The question here is which of 13 crystals of space group I-42m has a minimum direct gap of 1.16 eV, within 0.10 eV. We calculate the minimum direct gap for one candidate at a time, using PBEsol in the unnamed code. Earlier calculations provide the formation energy of every candidate, as summarized in the following table.

| candidate | formation energy (eV/atom) |
|---|---|
| Mg2InCuS4 | -0.9568 |
| Na3NbO8 | -1.3828 |
| SrAl2SnO6 | -2.5359 |
| LaYGa2O6 | -2.7334 |
| KTl2AsO4 | -1.2246 |
| LaLuY2O6 | -3.2309 |
| BeAl2SiN4 | -1.3576 |
| TiCdCu2S4 | -0.7303 |
| Zn2InCuS4 | -0.6702 |
| AlGaCu2S4 | -0.7233 |
| TaCu3S4 | -0.5506 |
| YScAl2O6 | -3.2778 |
| Ca2GaAgTe4 | -0.7252 |

In crystals of space group I-42m, as earlier results show, the minimum direct gap mostly decreases as the formation energy becomes higher. This served as our guide in the search.

1. The search begins with BeAl2SiN4. Its minimum direct gap is 3.28 eV.
2. The result is above the target. We therefore pick TaCu3S4, whose formation energy is higher at -0.5506 eV/atom, and obtain 0.72 eV.
3. The next candidate is chosen with a straight line through the last two results, which meets the target at a formation energy of about -0.6893 eV/atom. This is closest to Zn2InCuS4 (-0.6702 eV/atom), which gives 0.78 eV.
4. The result is below the target. We therefore pick Mg2InCuS4, whose formation energy is lower at -0.9568 eV/atom, and obtain 1.12 eV.

This crystal is the one the search was after. Finding it took four runs in total.